The minimum direct gap is to be 2.38 eV, within 0.07 eV, for one of 9 crystals that contain zinc. Candidates are calculated singly with RPBE, using VASP 6.6.1. Before these calculations, the structures were relaxed with r2SCAN. The mean atomic mass, already known for each candidate, is listed below.

```
candidate             mean atomic mass (u)
Mg3Zn2CdSe3S3 (P31m)                  54.1
Zn2CdHg3Se3S3 (P31m)                  98.2
Zn2CdSn3Se3S3 (P31m)                  77.7
Ca3Zn2CdSe3S3 (P31m)                  58.0
ZnCdTe2 (Pmn2_1)                     108.2
K4ZnP2 (C222_1)                       40.5
Mg2ZnCdO4 (P4/mmm)                    36.3
Cu2ZnSnS4 (I-4)                       54.9
Zn2CdS3 (P3m1)                        56.6
```

For crystals that contain zinc, earlier results show the minimum direct gap is mostly smaller where the mean atomic mass is higher. That points the way.

Starting with ZnCdTe2, the calculated minimum direct gap is 0.97 eV. Too low. We therefore take Ca3Zn2CdSe3S3, whose mean atomic mass is lower (58.0 u), and obtain 1.72 eV. Below target, so the next candidate has a lower mean atomic mass. This is Mg2ZnCdO4, at 36.3 u, giving 2.39 eV. The result agrees with the target of 2.38 eV within the tolerance, so this is the crystal sought.